Which of the crystals that contain cadmium meets an effective hole mass target

Question: which of 12 crystals that contain cadmium has an effective hole mass of 0.277 mₑ, within 0.020 mₑ? The effective hole mass is calculated for one candidate at a time with r2SCAN in GPAW 26.7.0. All structures had been relaxed with PBEsol prior to the calculations. Candidates and their minimum direct gap from prior calculations:

```
candidate,structure,minimum direct gap (eV)
Zn2CdTeS2,P3m1,0.72
MgCd3Se2S2,P3m1,1.53
CdS,wurtzite,1.65
Cd4SeS3,Pm,1.41
HgCdTe2,P3m1,0.34
Zn2CdHgSe4,P3m1,0.68
Ga2CdS4,spinel,2.14
Ga2CdS4,I-4,2.82
MgCd2Te3,P3m1,1.66
BeCd3Se2S2,P3m1,1.42
CaCdC2O6,R-3,5.08
Mg3Zn2CdTe6,P3m1,1.69
```

For crystals that contain cadmium, minimum direct gap and effective hole mass have mostly risen together in earlier results: a larger minimum direct gap, a larger effective hole mass. Candidates are picked accordingly. The first candidate, Ga2CdS4 (spinel), gives 0.672 mₑ. Since the value is above the target, Cd4SeS3 follows, with its smaller minimum direct gap of 1.41 eV. It gives 0.365 mₑ. The result is too high. The next candidate is Zn2CdTeS2, with a smaller minimum direct gap of 0.72 eV. It gives 0.286 mₑ. That matches the target within tolerance. The search ends with this crystal.